**The formation energy of crystals that contain molybdenum and the search for a match**

The search covers 12 crystals that contain molybdenum. The goal is a formation energy of -0.496 eV/atom, within 0.020 eV/atom. One by one, candidates get a PET-OMat-S calculation in UPET. Past calculations have worked out the mean nearest-neighbour distance for each of these crystals. The table below collects them.

| candidate | mean nearest-neighbour distance (Å) |
|---|---|
| TaAlW2Mo4 (R-3m) | 2.728 |
| TaW2Mo2 (C2/m) | 2.742 |
| CsCuMoS4 (F-43m) | 2.497 |
| NbWMoC3 (P-6m2) | 2.208 |
| TiMoC (I-4m2) | 2.050 |
| W5Mo2 (Fmmm) | 2.749 |
| TiNb2MoN4 (P2/m) | 2.195 |
| AlNiCuMo (Pmmm) | 2.627 |
| TaMoN2 (P3m1) | 1.974 |
| Al3Mo (P4/mmm) | 2.765 |
| HfMo2CN2 (P3m1) | 2.175 |
| RuMo (CsCl type) | 2.694 |

Earlier results give a useful hint, at least for crystals that contain molybdenum. The mean nearest-neighbour distances and formation energies mostly move together. So a candidate with a larger mean nearest-neighbour distance likely has a higher formation energy.

The search begins with NbWMoC3. The calculation gives -0.206 eV/atom. Too high. TaMoN2 has a smaller mean nearest-neighbour distance, namely 1.974 Å, so it comes next. It gives -0.491 eV/atom. This is the crystal the search was looking for.